## Search among crystals of four elements for a given Young's modulus

Among 9 crystals of four elements, the search is for one with a Young's modulus of 98.1 GPa within 5.0 GPa, using MACE-MPA-0+D3(BJ) calculations in MACE 0.3.16, one candidate at a time. The table below lists the formation energy for each candidate, taken from earlier calculations.

| candidate | structure | formation energy (eV/atom) |
|---|---|---|
| Al2Ga3As4P | R3m | -0.3755 |
| Ba2SeSO6 | Pm | -2.2929 |
| CsScHf2O6 | Amm2 | -3.2710 |
| MnBi2Te2Se2 | R3m | -0.3412 |
| ScGaIn2As4 | P3m1 | -0.3332 |
| ZrHfSn2O8 | Cmm2 | -2.7468 |
| Zn4CdTeSe4 | Imm2 | -0.5908 |
| W2MoSe2S4 | Cm | -0.8443 |
| Hg8Te6SeS | Pmm2 | -0.1138 |

Guiding the choice is a trend seen in earlier results for crystals of four elements, where a higher formation energy mostly goes with a lower Young's modulus.

Starting with ZrHfSn2O8, the calculation gives 220.6 GPa. With the result too high, Al2Ga3As4P is chosen for its higher formation energy of -0.3755 eV/atom. It yields 97.7 GPa. Its value matches the target of 98.1 GPa within the tolerance, so the search ends here.